The share of Se replaced by S is sought at which TaSe2 (CdI2 type) has a lattice parameter a of 3.3574 Å within 0.0060 Å. Each run is an LDA calculation in SIESTA. Settings other than 0, 25, 50, 75 and 100 % are not available.

A first run at 75 % yields 3.3200 Å. Too low. One run gives no direction, so a second is made at 100 %: 3.2886 Å.

By a straight line through the last two results, the target lies at about 45 %. Run at the nearest setting, 50 %: 3.3549 Å. The result is within the tolerance, so the search stops here, after three runs.